I looked for the biaxial strain in the (001) plane that brings the volume per atom of Mg2Pb3SeS4 (Imm2) to 23.53 Å³, within 0.05 Å³, using PBEsol in VASP 6.6.1. Runs are limited to 0, +1, +2 and +3 %, and no other settings are available.

First run: +3 %, giving 24.12 Å³.

The value so far is too high. Since stretching a crystal usually gives it more volume, the next setting to try is +2 %, which gave 23.81 Å³.

Drawing a straight line through the last two results puts the target at roughly +1.1 %. The closest available setting, +1 %, gives 23.50 Å³.

That sits within the tolerance of the target, so no further runs are needed. Total: three runs.